Target: a lattice parameter c of 8.350 Å within 0.005 Å for BaSrHf2O6 (Cmcm). Variable: share of Hf replaced by Zr. Calculations: MACE-MPA-0+D3(BJ), MACE. Restriction: the setting is limited to 0, 25, 50, 75 and 100 %.

At 75 %, the first run gives 8.335 Å. The result falls short of the target. To find the direction, a second run is made at 50 %, giving 8.308 Å. Estimate (straight line, last two runs): 89 %. Available setting closest to it: 100 %, with 8.360 Å. Between 75 % and 100 % there is no further setting, and the target of 8.350 Å lies between their results. Neither result is within the tolerance. The best available is 100 %, which gives 8.360 Å. Interpolating linearly gives an estimate of about 90 % for the target.